### Picking one of the crystals that contain arsenic by its formation energy

The goal is a formation energy of -1.223 eV/atom, within 0.060 eV/atom, among 15 crystals that contain arsenic. The candidates are calculated one by one with PBE+U in VASP.

Each candidate's mean atomic mass is known in advance, as shown in the following table.

```
candidate     structure  mean atomic mass (u)
GdPdPtAs2        P4/nmm                   122
Fe2NiAs2O8       P2_1/c                    34
CaMn2As2O8          R-3                    33
NiAs3O9              Cc                    33
EuYIr2As4          Immm                   116
Cr3AsO7             R3m                    31
Ba2MnAs2O8         C2/m                    47
Na4Eu2GeAs4          Cc                    70
Sr3Eu2Sn2As6       Pbam                    96
KNiAsO4             R-3                    34
Cs2EuAs5         Cmc2_1                    99
Gd2NiAsP       P6_3/mmc                    96
Ca2NiAsO6          I4/m                    31
CoPb2As2O8         C2/m                    58
CoAgAsO4         P2_1/c                    44
```

The choice is guided by a pattern seen in earlier results for crystals that contain arsenic: a higher mean atomic mass mostly comes with a higher formation energy.

1. A first calculation for Ba2MnAs2O8 gives a formation energy of -2.451 eV/atom.
2. Below target. The next choice is EuYIr2As4, with a higher mean atomic mass of 116 u. Its result is -0.708 eV/atom.
3. Because the result is too high, we choose Gd2NiAsP next, whose mean atomic mass of 96 u is lower. Its value is -1.245 eV/atom.

Since the result agrees with the target value, -1.223 eV/atom, within the tolerance, this is the crystal we wanted.